The bulk modulus of AlBAs2 (P-4m2) depends on the biaxial strain in the (001) plane. The setting at which it reaches 91 GPa, within 1 GPa, is located here by calculations with PBEsol in Quantum ESPRESSO. Calculations can be performed only at the following settings: -1, 0, +1 and +2 %.

The search begins at +2 %, where the value obtained is 86 GPa. The first run used a setting at one end of the available range, and its result was too low. Only settings on one side therefore remain, and the next run uses 0 %, which gives 96 GPa. According to a straight line through the last two points, the target lies at about +1.0 %. Of the available settings, +1 % is nearest. It yields 91 GPa. This value lies within the tolerance, so no further runs are needed.